**A search among films that contain tungsten for a given density of states near the Fermi level**

The aim is to identify, among 12 films that contain tungsten, one with a density of states near the Fermi level of 0.733 states/eV per atom within 0.020 states/eV per atom. The candidates are calculated one after the other with PBE in Quantum ESPRESSO. The table below lists the mean nearest-neighbour distance of the candidates, as obtained in earlier calculations.

| candidate | crystal structure | film | mean nearest-neighbour distance (Å) |
|---|---|---|---|
| Nb2WMo(010) | Cmm2 | 6.9 Å | 2.7429 |
| W2MoSi5Ge(010) | Cm | 6.9 Å | 2.5511 |
| W2Si2GeC(010) | – | 8 Å, C at the surface | 2.3049 |
| WMo3(110) | P4/mmm | 6.7 Å | 2.6749 |
| NbW(100) | Cmme | 9.7 Å | 2.6359 |
| WMo(100) | Cmmm | 9.5 Å | 2.6605 |
| TaW2(010) | Fmmm | 4.6 Å | 2.6356 |
| VWN2(11-20) | P-6m2 | 4.2 Å | 2.0158 |
| TaWN2(100) | Imm2 | 4.4 Å | 2.1071 |
| ReWB(110) | Fmmm | 8.1 Å | 2.2724 |
| RuWO4(100) | Cmmm | 6.8 Å | 1.8987 |
| FeW3(111) | – | 7 Å, Fe at the surface | 2.5517 |

Among films that contain tungsten, earlier results indicate that the density of states near the Fermi level is mostly higher where the mean nearest-neighbour distance is larger. The candidates are selected with this in mind.

The search begins with W2Si2GeC(010), and its density of states near the Fermi level is found to be 0.537 states/eV per atom.

A crystal with a larger mean nearest-neighbour distance is needed because the last value is too low. The choice falls on FeW3(111) (mean nearest-neighbour distance 2.5517 Å), which gives 0.934 states/eV per atom.

Since the value exceeds the target, a candidate with a smaller mean nearest-neighbour distance is chosen, namely W2MoSi5Ge(010) (2.5511 Å). The calculation yields 0.725 states/eV per atom.

Since this value lies within the tolerance, the crystal is identified as the one that was sought, three runs having been made in all.